## Crystals that contain zinc: locating a target effective hole mass

Among 12 crystals that contain zinc, the one sought has an effective hole mass of 0.609 mₑ, allowing 0.070 mₑ. Its effective hole mass is obtained candidate by candidate with LDA in CP2K. The geometries used here come from an earlier relaxation with r2SCAN.

The table lists the band gap for each candidate, known from earlier calculations.

| candidate | structure | band gap (eV) |
|---|---|---|
| Zn5Te2Se3 | R3m | 0.36 |
| Zn5Te2Se2S | Imm2 | 0.85 |
| Zn4SiGeSn2N8 | P1 | 1.49 |
| Zn5Se2S3 | Cm | 1.43 |
| ScZnInO4 | R3m | 1.69 |
| Mg2ZnO3 | P-6m2 | 1.73 |
| Zn5HgTe6 | Cm | 0.76 |
| MgZn5TeSe3S2 | Pm | 0.63 |
| MgZn4O5 | I-4m2 | 0.96 |
| MgZnSn2O6 | R3 | 1.62 |
| Zn5CdO6 | Cm | 0.35 |
| MgZnGe2O4 | Cm | 1.15 |

Earlier results for crystals that contain zinc show that those with a larger band gap mostly have a larger effective hole mass. This guides the choice among the candidates. The first candidate is Zn5HgTe6, with an effective hole mass of 0.143 mₑ. The value is below the target. A candidate with a larger band gap, MgZn4O5 at 0.96 eV, gives 0.581 mₑ. MgZn4O5 meets the target with 0.581 mₑ, after two runs.